The aim here is to identify, among 11 crystals that contain yttrium, a crystal whose effective electron mass equals 0.527 mₑ within 0.030 mₑ. Candidates are calculated one after another with r2SCAN in VASP 6.6.1. For each candidate, the minimum direct gap has been determined in earlier calculations. These values are collected below.

| candidate | minimum direct gap (eV) |
|---|---|
| YScGa2O6 (P-3m1) | 3.585 |
| Y2Br3N (Ibam) | 3.506 |
| YGaO3 (cubic perovskite) | 3.991 |
| Y2BeP2S (P-6m2) | 1.743 |
| YSbO4 (I4_1/amd) | 3.145 |
| YGaN2 (C2/m) | 2.212 |
| La5YO9 (Cm) | 4.367 |
| LaLu3Y2O9 (Cm) | 4.364 |
| Y2ScAlO6 (P-6m2) | 3.590 |
| NaLiY2Se4 (Cm) | 1.930 |
| Y2Mg3Bi4 (P-43m) | 1.682 |

In earlier results for crystals that contain yttrium, the minimum direct gap and the effective electron mass mostly rise together, those with a larger minimum direct gap having a larger effective electron mass. This serves as a guide to the choice.

The search begins with YScGa2O6, whose effective electron mass is calculated to be 0.375 mₑ.

Since the value falls short of the target, the next candidate should have a larger minimum direct gap. The choice falls on YGaO3 (3.991 eV), which gives 0.510 mₑ.

This crystal thus satisfies the criterion, and the search ends here.